The question is which of 13 crystals that contain mercury has an effective electron mass of 0.210 mₑ, within 0.010 mₑ. The effective electron mass is calculated with r2SCAN in the unnamed plane-wave code, one candidate at a time.

For each candidate, the band gap is known from earlier calculations and appears in the following table.

<table>
<tr><th>candidate</th><th>band gap (eV)</th></tr>
<tr><td>ZnCd3HgSe5 (Cc)</td><td>0.752</td></tr>
<tr><td>Mg3Zn2HgSe2S4 (Cm)</td><td>1.793</td></tr>
<tr><td>Ga2HgS4 (P-42m)</td><td>1.680</td></tr>
<tr><td>Hg3PbS4 (P-43m)</td><td>0.759</td></tr>
<tr><td>Zn3HgSe4 (Cm)</td><td>0.975</td></tr>
<tr><td>Li2HgSiSe4 (Ama2)</td><td>1.510</td></tr>
<tr><td>Mg2Hg2TeSe2S (Pm)</td><td>0.432</td></tr>
<tr><td>Zn3HgSe2S2 (P3m1)</td><td>1.182</td></tr>
<tr><td>Na4HgAs2 (R-3m)</td><td>0.953</td></tr>
<tr><td>Mg2CdHgTe4 (P3m1)</td><td>0.957</td></tr>
<tr><td>MgZn4HgSe2S4 (Cm)</td><td>1.536</td></tr>
<tr><td>Mg2ZnHg3O6 (C2/m)</td><td>1.912</td></tr>
<tr><td>Zn2HgTe3 (P1)</td><td>0.501</td></tr>
</table>

The choice is guided by earlier results for crystals that contain mercury: in these, a larger band gap mostly comes with a larger effective electron mass. The search opens with Zn2HgTe3, at 0.097 mₑ. The next candidate, Na4HgAs2, has a larger band gap of 0.953 eV, chosen because the last result was too low. Its result is 0.199 mₑ. Following a straight line through the two latest results, the target lies at a band gap near 1.002 eV, so Zn3HgSe4 (0.975 eV), the nearest remaining candidate, is tried and gives 0.091 mₑ. With Zn3HgSe4, the result moved the wrong way, a sign that the band gap does not determine everything. The search proceeds nonetheless. The next candidate, Li2HgSiSe4, has a larger band gap of 1.510 eV, chosen because the last result was too low. Its result is 0.155 mₑ. With the result below the target, the search moves to a larger band gap and takes Ga2HgS4 (1.680 eV), which gives 0.183 mₑ. A straight line through the last two results puts the target at a band gap of about 1.844 eV. Of the remaining candidates, Mg3Zn2HgSe2S4 comes nearest with 1.793 eV and gives 0.213 mₑ. This crystal meets the target of 0.210 mₑ, so the search ends after six runs.